Tuning the pressure to reach a chosen change in volume per atom for Al5BN6 (P3m1)

Task: find the pressure that gave Al5BN6 (P3m1) a change in volume per atom of -1.219 %, to within 0.200 %. The calculations were done with MACE-MPA-0 in MACE 0.3.16. Calculations were limited to the settings 2.5, 5, 7.5 and 10 GPa.

The first run, at 10 GPa, gave -4.802 %. With the first run at the end of the available range and its result too low, every remaining candidate lay on one side. We took 7.5 GPa next and obtained -3.701 %. The linear estimate from the last two runs was about 1.9 GPa. The closest setting available was 2.5 GPa, and it gave -1.301 %. With the result inside the tolerance around the target of -1.219 %, the search finished after three runs.

The following table summarises the runs in the order in which they were done.

| pressure (GPa) | change in volume (%) |
|---|---|
| 10 | -4.802 |
| 7.5 | -3.701 |
| 2.5 | -1.301 |